At what biaxial strain in the (111) plane is the in-plane stress of MgAu (CsCl type) equal to −5.22 GPa, within 0.50 GPa? We settle this with PBE calculations in VASP 6.6.1. Keep in mind that the runs are limited to -3, -1.5, +1.5 and +3 %.

We start at −1.5 % and get −2.63 GPa.

The current value is too high. From physics, more stretching needs more tensile stress, so the search moves on to −3 %. The result is −5.54 GPa.

This is within the tolerance, and no further runs are needed.

An interpolation between the runs puts the exact −5.22 GPa at about −2.84 %.